A target interlayer binding energy among sheets that contain selenium

The task was to identify, among 11 sheets that contain selenium, a crystal with an interlayer binding energy of 0.3029 J/m² ± 0.0050 J/m². I calculated candidates one by one using r2SCAN+D3(BJ) in GPAW.

For each candidate, the layer spacing from earlier calculations is as follows.

```json
[
  {"candidate": "SnSeS", "form": "parallel, Se over Sn", "layer spacing (Å)": 6.1994},
  {"candidate": "Ga2TeSe", "form": "parallel, Te over a hollow", "layer spacing (Å)": 8.2486},
  {"candidate": "GeSe2", "form": "turned 180°, Se over a deeper Se", "layer spacing (Å)": 6.1472},
  {"candidate": "GaInSeS", "form": "parallel, Se over In", "layer spacing (Å)": 8.1232},
  {"candidate": "In2SeS", "form": "turned 180°, S over In", "layer spacing (Å)": 8.3350},
  {"candidate": "Al2SeS", "form": "parallel, Se over a hollow", "layer spacing (Å)": 8.0899},
  {"candidate": "GaInSe2", "form": "parallel, Se over Se", "layer spacing (Å)": 8.9575},
  {"candidate": "GaInTeSe", "form": "turned 180°, Te over Se", "layer spacing (Å)": 9.2082},
  {"candidate": "HfSeS", "form": "parallel, Se over Hf", "layer spacing (Å)": 6.1983},
  {"candidate": "BiSbSe3", "form": "parallel, Se over Sb", "layer spacing (Å)": 9.9382},
  {"candidate": "GaSe", "form": "turned 180°, Se over Se", "layer spacing (Å)": 8.7134}
]
```

For sheets that contain selenium, earlier results show that a larger layer spacing mostly goes with a lower interlayer binding energy, and I choose the next candidate on that basis.

I started with Ga2TeSe and obtained 0.2457 J/m². Since the value falls short of the target, I took HfSeS, whose layer spacing is smaller at 6.1983 Å. The result was 0.2838 J/m². The result is below the target. Next came GeSe2, with a smaller layer spacing of 6.1472 Å, which gave 0.3029 J/m². With this result inside the tolerance, I have found the crystal, after three runs.